## Finding the biaxial strain in the (001) plane at which AlCl3 (C2/m) reaches a target volume per atom

Calculations with PBE+D3 in SIESTA 5.4.2 were used to determine the biaxial strain in the (001) plane at which AlCl3 (C2/m) attains a volume per atom of 23.28 Å³, within 0.05 Å³. Within this study, runs can be made at -0.75, 0, +0.75 and +1.5 % and at no other setting.

At -0.75 %, the initial calculation yields 22.70 Å³.

At this stage the result was too low. It is known that stretching a crystal usually gives it more volume, so 0 % was chosen next, giving 23.00 Å³.

The linear estimate from the last two runs is about +0.70 %. Choosing the nearest setting, +0.75 %, gives 23.30 Å³.

This lies within the tolerance, and the search for 23.28 Å³ ended after three runs.